For HfSi2GeO8 (Imm2), the question is which pressure yields a lattice parameter c of 5.788 Å within 0.004 Å. Calculations with PBEsol, carried out in GPAW, provide the answer. It should be kept in mind that the calculations were restricted to 0, 5, 10 and 20 GPa.

Starting at 0 GPa, the result is 5.806 Å. The current value is too high, and the physics offers a clear guide here: pressure usually shortens the lattice parameters. Following this, the search turns to 10 GPa, where the value is 5.766 Å.

A straight line through the last two runs reaches the target at about 4.5 GPa. The nearest available setting is 5 GPa, which gives 5.786 Å. The value falls within the tolerance, and the search stops here, having used three runs.